Selecting among films that contain arsenic a crystal with a chosen surface energy

The task is to find, among 12 films that contain arsenic, a crystal whose surface energy is 0.86 J/m², allowing a deviation of 0.04 J/m². We calculate the candidates one after another with PBE in CP2K 2026.2.

We start from earlier calculations, which provide the mean nearest-neighbour distance of each candidate. The following table summarizes them.

\begin{tabular}{lrrr}
\hline
candidate & crystal structure & film & mean nearest-neighbour distance (Å) \\
\hline
BaNi2As2(001) & C2/m & 11.9 Å & 2.524 \\
Ga2SbAs(11-20) & R3m & 6.4 Å & 2.540 \\
KSn2AsBr2(11-20) & P-6m2 & 8.3 Å & 2.982 \\
NiAs2(010) & Pnnm & 11.5 Å & 2.354 \\
SrNi2As2(101) & I4/mmm & 3.9 Å & 2.436 \\
RuAs2(100) & Pnnm & 5.5 Å & 2.388 \\
GaInAsP(11-20) & P3m1 & 6.1 Å & 2.467 \\
Al2AsP(11-20) & R3m & 5.9 Å & 2.386 \\
AlNiPtAs(100) & Pmn2\_1 & 5.6 Å & 2.406 \\
CaCd2As2(11-20) & P-3m1 & 4.5 Å & 2.749 \\
GaAlAs2(110) & P4/mmm & 5.4 Å & 2.567 \\
CaNi2As2(100) & I4/mmm & 8.2 Å & 2.460 \\
\hline
\end{tabular}

It helps to know a trend seen in earlier results for films that contain arsenic: a larger mean nearest-neighbour distance usually comes with a lower surface energy. We rely on this trend when picking candidates.

1. To begin with, we calculate CaCd2As2(11-20) and find a surface energy of 0.54 J/m².
2. Since the value is too low, the next candidate should have a smaller mean nearest-neighbour distance. We take GaAlAs2(110) (2.567 Å) and find 0.29 J/m².
3. Against our expectation, GaAlAs2(110) takes us further from the target. Evidently the mean nearest-neighbour distance does not determine the result on its own. We are below the target, so we look for a smaller mean nearest-neighbour distance. The choice falls on NiAs2(010), with 2.354 Å, which gives 0.95 J/m².
4. From a straight line through the last two results we estimate a mean nearest-neighbour distance of about 2.383 Å. The best match among the remaining crystals is Al2AsP(11-20) (2.386 Å), for which we find 0.86 J/m².

This crystal therefore meets the target of 0.86 J/m², and the search is complete. It took four runs.